PBEsol calculations with GPAW 26.7.0 locate the strain along the line at right angles to a shortest lattice vector under uniaxial stress giving SnPHO3 (single layer) an effective hole mass of 1.818 mₑ (tolerance 0.010 mₑ). Structures were relaxed beforehand with r2SCAN. Calculations are available only at 0, +0.75, +1.5 and +2.25 %.

Starting at +0.75 % gives 1.758 mₑ. Since the result is too low and a single run fixes no direction, 0 % is tried next and gives 1.699 mₑ. From a straight line through the last two points, the target lies near +1.51 %. The run at +1.5 %, closest to it, yields 1.821 mₑ. This is within tolerance, and the search ends.